## The degree of spin polarisation near the Fermi level across crystals of space group P-62m and the choice of a candidate

We search 10 crystals of space group P-62m for a crystal with a degree of spin polarisation near the Fermi level of 45 %, accepting deviations up to 2 %. Each candidate is calculated separately with PBE in CP2K. The structures used here were not relaxed in the present calculations but had previously been relaxed with PBEsol. For every candidate the mean atomic mass is known in advance, and it is given in the table below.

```
candidate,mean atomic mass (u)
NbMnGe,73.49
Hf3Co3SiGe2,98.40
CoWGe,105.13
MnRuAs,76.98
CrGaP,50.90
Fe2P,47.55
CoMoGe,75.84
MnNiP,48.20
TiCoGe,59.81
MnCoP,48.28
```

For crystals of space group P-62m, earlier results indicate that a higher mean atomic mass mostly comes with a lower degree of spin polarisation near the Fermi level, so the next candidate is picked accordingly.

As the first candidate we take MnNiP. Its degree of spin polarisation near the Fermi level comes out at 56 %. To bring the value down toward the target, a crystal with a higher mean atomic mass is chosen next: TiCoGe, at 59.81 u, which gives 14 %. By a straight line through the last two results, the target lies near a mean atomic mass of 51.24 u. CrGaP comes closest among the rest (50.90 u) and gives 1 %. Against the expectation, the value for CrGaP lies further from the target, which shows that the mean atomic mass does not determine the outcome by itself. We proceed with the search. To raise the value toward the target, a crystal with a lower mean atomic mass is chosen next: MnCoP, at 48.28 u, which gives 44 %. Since the value falls inside the tolerance, the search ends here with this crystal as the one sought.